The question addressed here was at which share of I replaced by Br the formation energy of BiI (C2/m) would equal −0.518 eV/atom to within 0.008 eV/atom. It was answered with r2SCAN+D3(BJ) calculations in the unnamed plane-wave code. The grid of settings comprised 0, 25, 50, 75 and 100 % only.

At 75 %, the initial calculation yielded −0.627 eV/atom. The value was too low. To establish which way to proceed, a second run was carried out at 50 %, with the result −0.590 eV/atom. A linear estimate from the last two runs placed the target near 1 %, so the next run was made at 0 %, the closest available setting. It gave −0.517 eV/atom. This lay close enough to the target of −0.518 eV/atom, and the search stopped after three runs.